SevenNet-l3i5+D3(BJ) calculations in SevenNet are run on 10 crystals that contain magnesium, one at a time, until one shows a maximum zone-centre phonon frequency without LO shift of 358 cm⁻¹ within 20 cm⁻¹. The candidates and their known mean atomic masses:

| candidate | mean atomic mass (u) |
|---|---|
| MgHgBr4 (P-4m2) | 90.75 |
| Mg2PCl (R3m) | 28.76 |
| LaMg2TaO6 (C2/m) | 46.45 |
| MgSc2HfO6 (Imm2) | 38.87 |
| MgZn2Cd3Te6 (P3m1) | 104.82 |
| Cs3MgCl5 (I4/mcm) | 66.70 |
| Mg2Ga2O5 (P2_1/m) | 29.78 |
| Mg4Al6SO12 (I-43m) | 21.01 |
| MgHgS2 (P3m1) | 72.25 |
| MgGaInO4 (R3m) | 38.98 |

In earlier results on crystals that contain magnesium, the maximum zone-centre phonon frequency without LO shift was mostly lower for those with a higher mean atomic mass. This trend guides the choice.

The search starts with MgGaInO4, which yields 633 cm⁻¹. The last result is above the target, so MgHgS2 follows, whose mean atomic mass of 72.25 u is higher. It yields 323 cm⁻¹. Drawing a straight line through the last two points gives a mean atomic mass of about 68.49 u for the target. Cs3MgCl5, with 66.70 u, is the nearest remaining candidate and gives 371 cm⁻¹. With this result, the crystal fits the target of 358 cm⁻¹, and no further candidates are needed. The search took three runs.